Finding the biaxial strain in the (001) plane that gives C (diamond) a chosen density

We want to find the biaxial strain in the (001) plane at which C (diamond) has a density of 3.451 g/cm³, with a tolerance of 0.010 g/cm³. To do this, we run PET-OMAD-S calculations in UPET at several settings. Keep in mind that the search is limited to the settings -1.6, -0.8, 0, +0.8 and +1.6 %, because runs can only be carried out at these.

At 0 %, the starting point, the calculation yields 3.553 g/cm³. The result so far is too high. Since stretching a crystal usually lowers its density, the next setting should lie on the side that corrects this, so we ran +1.6 %, which gave 3.457 g/cm³. That is close enough to the target of 3.451 g/cm³, and no further runs were needed. In total the search took two runs.